# The biaxial strain in the (001) plane at which Ba2LaCu3O7 (Pmmm) reaches the wanted density

In this part we want to find the biaxial strain in the (001) plane at which the density of Ba2LaCu3O7 (Pmmm) reaches 6.32 g/cm³, within 0.02 g/cm³. To answer this we ran calculations with PET-OMat-S in UPET. Our choice was restricted to the settings we could actually run, which were -3, -1.5, 0, +1.5 and +3 %.

The run at 0 % comes out at 6.43 g/cm³. Our current value is too high. From physics we expect that stretching a crystal usually lowers its density. Following that, we chose +1.5 %, and it gave 6.32 g/cm³. We stopped here, since this result is within the tolerance. In total the search took two runs.